## Setting the band gap of GaInSeS (P3m1) by biaxial strain in the (0001) plane

Calculations with GLLB-SC in GPAW determine at which biaxial strain in the (0001) plane the band gap of GaInSeS (P3m1) reaches 1.9 eV, to within 0.1 eV. Before these calculations, all structures had been relaxed with PBE+D3(BJ). No setting other than -3, -1.5, 0, +1.5 and +3 % can be run.

Starting at 0 %, the value is 1.4 eV. This is too low, and a single run does not show which way to go. A second run at −3 % gives 2.2 eV. A straight line through the last two runs reaches the target at about −1.9 %. The nearest available setting, −1.5 %, gives 1.8 eV. The result lies close enough to 1.9 eV, within the tolerance, and the search is complete.

The complete list of runs, in the sequence they were carried out, is given here.

```
strain (%)  band gap (eV)
0                     1.4
−3                    2.2
−1.5                  1.8
```